This experiment searches 12 crystals of four elements for a density of 7.7 g/cm³, with a tolerance of 0.1 g/cm³. The density of each candidate is obtained separately with LDA in CP2K. Below is the known mean atomic mass of every candidate.

```json
[
  {"candidate": "Mg4PbTe4Se", "structure": "R3m", "mean atomic mass (u)": 89},
  {"candidate": "Ga4SbAs2P", "structure": "P-42m", "mean atomic mass (u)": 73},
  {"candidate": "AlGaAsN", "structure": "P222_1", "mean atomic mass (u)": 46},
  {"candidate": "AlGa2SbAs2", "structure": "P3m1", "mean atomic mass (u)": 73},
  {"candidate": "ZrTiSn2O6", "structure": "P4mm", "mean atomic mass (u)": 47},
  {"candidate": "GaIn3SbAs3", "structure": "Amm2", "mean atomic mass (u)": 95},
  {"candidate": "ZnCu2GeTe4", "structure": "I-4", "mean atomic mass (u)": 97},
  {"candidate": "Mg3HgSe2S2", "structure": "P3m1", "mean atomic mass (u)": 62},
  {"candidate": "Ge4SnTe2S3", "structure": "I4mm", "mean atomic mass (u)": 76},
  {"candidate": "Cr4S3Br4O", "structure": "Pmm2", "mean atomic mass (u)": 53},
  {"candidate": "ZnHg3Te2Se2", "structure": "Cm", "mean atomic mass (u)": 135},
  {"candidate": "GaBiTeSe2", "structure": "R3m", "mean atomic mass (u)": 113}
]
```

Earlier work on crystals of four elements shows that a higher mean atomic mass is mostly found together with a higher density, and this is used to direct the search.

GaBiTeSe2 is calculated first, giving a density of 7.2 g/cm³.

This is too low, so a crystal with a higher mean atomic mass is taken next: ZnHg3Te2Se2, with 135 u. It gives 7.7 g/cm³.

The result matches the target of 7.7 g/cm³, so this crystal is the one looked for, found after two runs.